Maximum zone-centre phonon frequency without LO shift as a selection criterion for crystals that contain gallium

The aim is to identify which of 12 crystals that contain gallium has a maximum zone-centre phonon frequency without LO shift of 241 cm⁻¹, within 20 cm⁻¹. The maximum zone-centre phonon frequency without LO shift is calculated for one candidate at a time, using MACE-MPA-0 in MACE.

Earlier calculations provide the mean nearest-neighbour distance for every candidate, as summarised in the following table.

```
candidate    structure  mean nearest-neighbour distance (Å)
AlGa2InO6        P-3m1                                 1.98
Ga2In3Sb4As        R3m                                 2.72
Al3Ga2AsN4         R3m                                 1.99
Ga2FeAg           Amm2                                 2.60
ScGa3In2N6        P31m                                 2.01
Zn2AlGa3O8        R-3m                                 1.97
GaCu2BS4         I-42m                                 2.09
AlGa4As5           I-4                                 2.48
CaGaSiH           P3m1                                 2.08
GaFe2Si          P-6m2                                 2.42
AlGaCu2O4         C2/m                                 1.90
ZnGa4CdO8        F-43m                                 2.03
```

Earlier results for crystals that contain gallium show that those with a larger mean nearest-neighbour distance mostly have a lower maximum zone-centre phonon frequency without LO shift. This relation is used to guide the choice of candidates. The first calculation is carried out for ScGa3In2N6 and yields a maximum zone-centre phonon frequency without LO shift of 641 cm⁻¹. The value lies above the target. The search therefore moves to GaFe2Si, whose mean nearest-neighbour distance of 2.42 Å is larger, and obtains 364 cm⁻¹. The straight line through the two latest results reaches the target at a mean nearest-neighbour distance near 2.60 Å. Ga2FeAg, whose mean nearest-neighbour distance of 2.60 Å is the closest among those left, gives 230 cm⁻¹. With 230 cm⁻¹, Ga2FeAg satisfies the target, and no further candidates need to be calculated.